At which biaxial strain in the (0001) plane does the minimum direct gap of Ga8Se5S3 (P3m1) come to 1.0 eV, within 0.1 eV? This question is addressed by LDA calculations performed with GPAW 26.7.0. All structures had been optimised with PBE+D3(BJ) before the present calculations. The search is restricted to the discrete settings -4.5, -3, -1.5 and 0 %.

The first calculation, at 0 %, gives 0.7 eV.
With the extreme setting yielding an insufficient value in the first run, the remaining candidates all lie on a single side. The subsequent calculation at -1.5 % returns 1.0 eV.
This value meets the target within the tolerance, and no further calculations are required.